### Strain along a shortest lattice vector under uniaxial stress as a control on the minimum direct gap of InSe (single layer)

For InSe (single layer), the question is which strain along a shortest lattice vector under uniaxial stress yields a minimum direct gap of 2.391 eV within 0.010 eV. Calculations with rSCAN, carried out in VASP, provide the answer. The crystal structures entering these calculations had been relaxed with PBEsol in a prior step. No settings other than 0, +1, +2 and +4 % were considered in the runs.

At +2 %, the initial run returns 2.322 eV.
That falls short of the target. To learn which way the value moves, a second run is made at +1 %, yielding 2.393 eV.
With the result now inside the tolerance, the search ends. It required two runs in all.
Interpolated between the runs, the setting for exactly 2.391 eV is about +1.03 %.